We search for the biaxial strain in the (111) plane that sets the volume per atom of CdS (zinc blende) to 25.369 Å³ within 0.040 Å³. Each run uses Stillinger-Weber in LAMMPS. Calculations are available only at -0.75, 0, +0.75 and +1.5 %.

Our first run uses 0 % and returns 24.833 Å³. The result to date is too low. The next step follows from the fact that stretching a crystal usually gives it more volume. Setting +0.75 % gives 25.115 Å³.

A linear estimate from the last two runs points to about +1.43 %. We run the closest available setting, +1.5 %. This yields 25.395 Å³. The target, 25.369 Å³, is thus met within the tolerance. In total the search took three runs.